The question is at which pressure the lattice parameter c of In2PTe (Imma) reaches 8.00 Å, within 0.03 Å. I answer it with r2SCAN+D3(BJ) calculations in VASP 6.6.1. Runs are available only at 0, 2, 4, 6 and 8 GPa.

A first calculation at 0 GPa yields 8.67 Å.
It is known that pressure usually shortens the lattice parameters. The value I have is too high, so I stepped to 4 GPa on the appropriate side and obtained 8.07 Å.
That step went the right way but not far enough, so I moved on to 8 GPa. It gives 7.76 Å.
The results at 4 GPa and 8 GPa lie on either side of the target, so the next setting is 6 GPa. It yields 7.90 Å.
Conclusion: no available setting gives 8.00 Å within tolerance. The results for 4 GPa and 6 GPa, which sit next to each other, fall on either side of it. 4 GPa comes closest with 8.07 Å. Interpolating linearly between the two, I expect the target at about 4.8 GPa.